Which share of Se replaced by S gives LiIn2BiSe2 (I-4m2) the density we want?

Calculations with HSE06, run in the unnamed plane-wave code, are used here to find the share of Se replaced by S that brings the density of LiIn2BiSe2 (I-4m2) to 5.16 g/cm³ within 0.02 g/cm³. Here the choice is restricted: a run can be set up at 0, 25, 50, 75 and 100 %, but nowhere else.

The first run, at 25 %, gives 5.47 g/cm³.

With the value too high and no direction yet known, the next calculation goes to 75 %. It returns 5.27 g/cm³.

The last step went the right way but not far enough, so the next run goes further, to 100 %. It gives 5.17 g/cm³.

That meets the target within the tolerance, so no further runs are needed.